This exercise finds the biaxial strain in the (001) plane giving Ba2CaWO6 (Fm-3m) a strain normal to the plane of −0.40 %, within 0.07 %. All runs are PET-MAD-S 1.6 calculations in UPET. Only the settings -1.6, -0.8, +0.8 and +1.6 % are available for runs.

Starting at +1.6 % gives −0.70 %. It is known that a crystal that is stretched in a plane usually gets thinner across it. The value so far is too low, so the next run uses +0.8 %, with a result of −0.37 %. This falls within the tolerance. The search is complete after two runs. An interpolation between the runs places exactly −0.40 % at about +0.873 %.